# Searching films with (110) faces for a given ionisation energy

We search 14 films with (110) faces for an ionisation energy of 5.15 eV, allowing 0.20 eV. The candidates are calculated one after another with PBEsol, using Quantum ESPRESSO.

We begin from earlier calculations, which give the following band gap for the candidates.

```
candidate       crystal structure                    film  band gap (eV)
NiS2(110)                    Pa-3                   3.9 Å           0.17
SnS(110)                     Pnma                   7.5 Å           1.03
LaH3(110)                   Fm-3m                   7.8 Å           0.90
AlCuSe2(110)                I-42d                   3.9 Å           2.45
Pb3SeS2(110)               I4/mmm                   6.0 Å           1.35
NaCl(110)               rock salt                   7.9 Å           4.37
SiO2(110)                       –  12 Å, O at the surface           3.94
InCuTe2(110)                I-42d                   8.7 Å           0.76
CsSrCl3(110)                 Cmcm                  16.5 Å           4.77
Cs2NiF6(110)                Fm-3m                   9.4 Å           1.47
Zn3SO2(110)                Cmc2_1                   5.1 Å           2.07
ZnSe(110)             zinc blende                  12.0 Å           1.70
Y2Sc2InN5(110)               I4mm                   7.0 Å           0.91
Pb3TeSe2(110)              I4/mmm                   9.3 Å           0.54
```

Earlier results for films with (110) faces show that those with a larger band gap mostly have a higher ionisation energy. This guides the choice.

1. For the first candidate, AlCuSe2(110), the calculation gives 5.84 eV.
2. To bring the value down, we pick a crystal whose band gap is smaller: ZnSe(110), at 1.70 eV. The result is 5.67 eV.
3. Since the value is too high, we choose SnS(110), whose band gap is smaller, at 1.03 eV. Its result is 5.17 eV.

No further crystals need to be checked, since this one is within the tolerance of the target.